# Screening crystals of three elements for a given density

The aim is to find, among 11 crystals of three elements, one with a density of 5.95 g/cm³, within 0.30 g/cm³. Candidates are calculated one after the other with PBEsol in the unnamed code. The candidates and their known mean atomic masses:

| candidate | mean atomic mass (u) |
|---|---|
| NiAsP (Pca2_1) | 54.86 |
| MnAlRu2 (Heusler) | 71.02 |
| CeTeO (half-Heusler) | 94.57 |
| Al3CoNi2 (P-3m1) | 42.88 |
| Al4CuPt (I422) | 61.09 |
| AlCuAg (C2/m) | 66.13 |
| InCuAu2 (P-6m2) | 143.08 |
| NbPt2Mo5 (P-4m2) | 120.35 |
| Ti3Al2W3 (R32) | 93.64 |
| CdCuSi (P6_3/mmc) | 68.01 |
| HfTi3N4 (Pmmm) | 47.26 |

Among crystals of three elements, a higher mean atomic mass has mostly gone with a higher density in earlier results. The search uses this as a guide.

First, NbPt2Mo5 is calculated. Result: 12.90 g/cm³. Above target, so the next candidate is Al3CoNi2, with a lower mean atomic mass of 42.88 u. It gives 6.14 g/cm³. The search ends with this crystal.